For MoSi2 (I4/mmm), the pressure is varied until the lattice parameter a comes to 3.17 Å within 0.01 Å, with each run calculated by PBEsol in VASP 6.6.1. We can run the calculations at 0, 4, 8 and 16 GPa, and at no other settings.

The search begins at 0 GPa, which gives 3.19 Å. The value so far is too high. Because pressure usually shortens the lattice parameters, the next run uses 8 GPa, which gives 3.15 Å.

From the last two runs, a straight line puts the target at about 4.0 GPa. Closest to that is 4 GPa, with a result of 3.17 Å. This lies within the tolerance, so the search ends here.